The aim is to find, by calculation with PBE in VASP, the thickness of a film with (11-20) faces for which the ionisation energy of GaP (wurtzite) equals 5.673 eV within 0.010 eV. Calculations are available at 5.8, 7.8, 9.7 and 11.6 Å and at no other settings.

The first run, at 7.8 Å, gives 5.546 eV.

The value falls short of the target, but one run alone does not reveal which way the setting should change. A second run at 11.6 Å gives 5.399 eV.

The last step went the wrong way, so the next run is placed on the other side, at 5.8 Å. It gives 5.668 eV.

Since this falls within the tolerance, the search is complete.